We want the volume per atom of KNaTa2S6 (P4/mmm) to be 22.241 Å³, within 0.090 Å³, and vary the pressure to get there. The calculations use PET-OMat-S in UPET. The available settings are 0, 2, 4 and 8 GPa. Runs at other values are not possible.

Run 1 is at 0 GPa. It gives 22.793 Å³.

The value so far is too high. Since pressure lowers the volume per atom, the next setting should lie on the side that corrects this, so the next run uses 2 GPa. It gives 22.291 Å³. This is within the tolerance, so the search stops here.